Matching a specified longitudinal speed of sound among crystals that contain germanium

Objective: identify which of 13 crystals that contain germanium has a longitudinal speed of sound of 5.04 km/s, within 0.20 km/s. The longitudinal speed of sound is calculated for one candidate at a time with PET-OMat-S in UPET.

For guidance, the previously known mean atomic mass of each candidate is listed.

```
candidate    structure  mean atomic mass (u)
LiAlGe          P4/nmm                  35.5
Ta6NiGe2         P-62m                 143.3
LaCd2Ge2         P-3m1                 101.8
ZnAgAuGeTe4        I-4                 119.2
Ni2Pt6Si3Ge         Pm                 120.4
Al2Co4Si3Ge         Cm                  44.7
Ni3PtSi2Ge2         Pm                  71.6
Mo3Si4Ge2         C2/m                  60.6
SiGe3Sn2N8          Pm                  42.5
WGeO5             Amm2                  48.1
SiGe9            I-4m2                  68.2
Zr2Si3GeN8        R-3m                  32.2
Si4Ge2SnC3       I-4m2                  41.2
```

In earlier results for crystals that contain germanium, crystals with a higher mean atomic mass mostly had a lower longitudinal speed of sound, and this is used to direct the search.

1. Candidate 1: SiGe3Sn2N8. Calculated longitudinal speed of sound: 6.81 km/s.
2. Since the value exceeds the target, the search moves to a higher mean atomic mass. Ni3PtSi2Ge2, at 71.6 u, gives 5.11 km/s.

The value lies within the tolerance around the target of 5.04 km/s, so this crystal is the one sought.